Which of the 13 crystals that contain oxygen reaches a minimum direct gap of 2.207 eV, within 0.200 eV? To answer this, LDA calculations in GPAW are run for one candidate at a time.

For each candidate, the formation energy is already known from earlier calculations:

| candidate | structure | formation energy (eV/atom) |
|---|---|---|
| Ba2SbPO6 | Fm-3m | −2.472 |
| MgHf2ZnO6 | R3 | −3.191 |
| HfSiGe2O8 | Cmm2 | −2.637 |
| SiGePb2O8 | C2/m | −1.713 |
| Si2GeO6 | C2 | −2.636 |
| TaNbCu2O6 | R32 | −2.280 |
| LaTaSiGeO8 | I-4m2 | −2.872 |
| LaLuO3 | P3m1 | −3.733 |
| NaSbO3 | R3c | −1.884 |
| Zr2TiSiO8 | Pmm2 | −3.291 |
| ZrO2 | Pbca | −3.882 |
| BeO | zinc blende | −3.042 |
| KNbO3 | Amm2 | −2.940 |

Earlier results for crystals that contain oxygen show that those with a higher formation energy mostly have a smaller minimum direct gap, and this guides the choice.

1. First in line is TaNbCu2O6, whose minimum direct gap is 0.582 eV.
2. This is too low, so a crystal with a lower formation energy is next: LaTaSiGeO8, with −2.872 eV/atom. It gives 3.228 eV.
3. A straight line through the last two results puts the target at a formation energy of about −2.644 eV/atom. Of those left, HfSiGe2O8 comes nearest (−2.637 eV/atom), and it gives 2.401 eV.

Thus the crystal being looked for is found after three runs.